**Which value of the biaxial strain in the (010) plane brings ZrTiO4 (Pc) to the wanted minimum direct gap**

The question was what biaxial strain in the (010) plane brings the minimum direct gap of ZrTiO4 (Pc) to 2.853 eV, give or take 0.007 eV. I searched for the answer with LDA in Quantum ESPRESSO 7.5. The settings available to me are -3.6, -2.4, -1.2 and 0 %, and nothing in between.

My first run, at 0 %, gave 2.986 eV. The value from my first run was too high, and that run had used the last setting available in that direction. That left one side only, so I tried −1.2 % and got 2.983 eV. That moved toward the target, though not enough. I continued to −3.6 % and got 2.854 eV. That falls within the tolerance, so I did not need further runs. It took three runs in all.